## SiC (zinc blende): ionisation energy against thickness of a hydrogen-capped film with (110) faces

We search for the thickness of a hydrogen-capped film with (110) faces that brings the ionisation energy of SiC (zinc blende) to 5.43 eV. The tolerance is 0.01 eV. All runs use r2SCAN in VASP 6.6.1. The settings available for runs are 4.6, 6.2, 7.7 and 9.2 Å, and no others.

At 9.2 Å, the first run yields 5.27 eV.

The first run sat at the edge of the available settings. Its value came out too low. All remaining candidates lie on one side, and 6.2 Å is next. It yields 5.34 eV.

The value moved toward the target but did not reach it. A run further on, at 4.6 Å, gives 5.43 eV.

The tolerance is met, so the search ends. It took three runs in total.